Setting share of Ga replaced by Al to reach a chosen formation energy in Ga3InO6 (Cm)

The aim is to find the share of Ga replaced by Al at which Ga3InO6 (Cm) attains a formation energy of −1.86 eV/atom (tolerance 0.04 eV/atom). Calculations with PBEsol in VASP are used to answer this. Calculations are available only at the following settings: 0, 33.3, 66.7 and 100 %.

A first calculation is made at 33.3 %, with the result −2.15 eV/atom. The value falls short of the target, and one run alone does not indicate the direction of change. A second run at 66.7 % yields −2.41 eV/atom.

Reversing direction after the last step, the next calculation is made at 0 %, giving −1.87 eV/atom. With this result inside the tolerance, the search stops.

Table of all runs, listed in the order of execution:

```json
[
  {"share replaced (%)": 33.3, "formation energy (eV/atom)": -2.15},
  {"share replaced (%)": 66.7, "formation energy (eV/atom)": -2.41},
  {"share replaced (%)": 0, "formation energy (eV/atom)": -1.87}
]
```